**Selecting a crystal from the crystals that contain indium by its band gap**

Calculations with GPAW 26.7.0 at the PBE+D3(BJ) level were carried out candidate by candidate to find which of 10 crystals that contain indium has a band gap of 0.726 eV within 0.030 eV. From earlier calculations, the formation energy is available for all candidates. These values are listed below.

\begin{tabular}{lr}
\hline
candidate & formation energy (eV/atom) \\
\hline
In3Sb3Te8Se (Cm) & -0.2061 \\
GaInBi2 (P3m1) & 0.0911 \\
InSbSe3 (C2/m) & -0.3829 \\
Ga7InTe3Se5 (P3m1) & -0.4372 \\
Al2Ga5InS8 (P3m1) & -0.7567 \\
NbInP2I2 (P2/m) & -0.1430 \\
AlGa2In5Te3Se5 (Pm) & -0.4007 \\
InSb3Te3Se3 (Pm) & -0.2268 \\
GaInSeS (P-3m1) & -0.5536 \\
In8Te2Se3S3 (Pm) & -0.4637 \\
\hline
\end{tabular}

Earlier results for crystals that contain indium show that those with a higher formation energy mostly have a smaller band gap. This guides the choice among the candidates. The first candidate is Al2Ga5InS8, with a calculated band gap of 1.242 eV. With the result above the target, we turned to In8Te2Se3S3, whose formation energy of −0.4637 eV/atom is higher, and found 0.451 eV. On a linear estimate, the target should be met at a formation energy near −0.5656 eV/atom. GaInSeS, with a formation energy of −0.5536 eV/atom, is the nearest of the remaining crystals and gives 0.640 eV. The search therefore concludes without finding a suitable crystal. According to the guiding rule and the values obtained so far, the formation energy of the wanted crystal should lie between −0.7567 eV/atom and −0.5536 eV/atom, but every untried candidate lies outside this window. The nearest value, 0.640 eV, was found for GaInSeS.